Our aim was to locate the share of Se replaced by S at which VCu3Se4 (P-43m) has a density of 4.815 g/cm³, allowing a deviation of 0.070 g/cm³, and we did this through a series of r2SCAN calculations in GPAW. The calculations could only be carried out at 0, 25, 50, 75 and 100 %, so the answer has to be read from these settings.

A first run at 0 % yielded 5.276 g/cm³. After the first run, made at an extreme of the range, came out too high, the direction of the search was fixed, and the following run at 25 % produced 4.968 g/cm³. The value moved toward the target but did not reach it, so we pushed on to 50 % and obtained 4.639 g/cm³. With the neighbouring settings 25 % and 50 % bracketing the target of 4.815 g/cm³ but neither result within the tolerance, the search concluded without success. Of the two, 25 % came nearest, at 4.968 g/cm³. Linear interpolation between them gives an estimate of about 37 %.